Using VASP with PBEsol, we search for the pressure giving Al2GaInO6 (R3) a band gap of 3.353 eV, within 0.010 eV. We can run at 0, 2, 4 and 6 GPa only.

Starting at 0 GPa, the calculation yields 3.146 eV.

Starting from an extreme setting left just one direction open once the first value proved too low. Next in line is 4 GPa, which yields 3.292 eV.

Next, a linear estimate: about 5.7 GPa. The nearest available setting is 6 GPa, and it gives 3.360 eV.

Target reached: 6 GPa gives 3.360 eV, using three runs in total.